Effective electron mass of WMoTe2S2 (single layer) as a function of biaxial strain in its plane: locating a target value

The question addressed here is which biaxial strain in its plane gives WMoTe2S2 (single layer) an effective electron mass of 0.398 mₑ, to within 0.004 mₑ. Runs are carried out with PBEsol in VASP 6.6.1. Runs may be carried out at 0, +1, +2 and +3 %, and at no other settings.

A first calculation at +2 % returns 0.425 mₑ.
Too high so far. A second run, needed to establish the direction, is made at +1 % and returns 0.454 mₑ.
A straight line through the last two runs reaches the target at about +2.9 %. The nearest available setting is +3 %, which gives 0.399 mₑ.
This is within tolerance of the target, so the search ends here.